## Strain along [110] under uniaxial stress as a means of setting the volume per atom of YS (rock salt)

Using UPET at the PET-OMat-S level, we search for the strain along [110] under uniaxial stress at which YS (rock salt) attains a volume per atom of 21.075 Å³, to within 0.004 Å³. Runs are available exclusively at -1, 0, +1 and +2 %, and no intermediate settings were examined.

The search begins at 0 %, where the value is 21.098 Å³.

The result to date is too high. It is established that stretching a crystal usually gives it more volume, so the search continues with -1 %, for which a value of 21.073 Å³ is obtained.

This value meets the target within the tolerance, and no further calculations are required.